A scan over the pressure to reach a wanted mean nearest-neighbour distance for Co3NiSi4 (R3)

Our aim is a mean nearest-neighbour distance of 2.298 Å for Co3NiSi4 (R3), within 0.001 Å. The setting to vary is the pressure, and each run is a CHGNet 0.3.0 calculation in the chgnet package. Runs can be done at 0, 1.5, 3 and 6 GPa, but not at any setting in between or beyond.

Our starting point is 0 GPa, which gives 2.311 Å. The value we have is too high, and we know that pressure usually brings the atoms closer together. That points us to 1.5 GPa. This run gives 2.307 Å. A linear estimate from the last two runs points to about 4.9 GPa. We use 6 GPa, the nearest setting we can run, and obtain 2.298 Å. This lies within the tolerance, and we stop here after three runs.

The following table gathers the runs above, listed in the sequence in which they were performed.

| pressure (GPa) | mean nearest-neighbour distance (Å) |
|---|---|
| 0 | 2.311 |
| 1.5 | 2.307 |
| 6 | 2.298 |